Finding the share of Se replaced by S at which Ga2TeSe2 (I4_1md) reaches a given lattice parameter a

We want to find the share of Se replaced by S that brings the lattice parameter a of Ga2TeSe2 (I4_1md) to 7.1480 Å, with a tolerance of 0.0100 Å, using HSE06 calculations in VASP 6.6.1. In this exercise the calculations can be carried out only at the settings 0, 25, 50, 75 and 100 %, so the answer must be chosen from among these values.

The first run, at 0 %, gives 7.3504 Å. With the first setting taken from one end of the range, the value it gives is too high, and so the search can only continue in one direction. Moving on to 25 %, we obtain 7.3105 Å. The value moved the right way, though not far enough. A run further on, at 75 %, gives 7.1972 Å. A linear estimate from the last two points puts the target at roughly 97 %, so the next run is at 100 %, the nearest setting we can use. It yields 7.1455 Å. This is within the tolerance of the target, so the search ends here.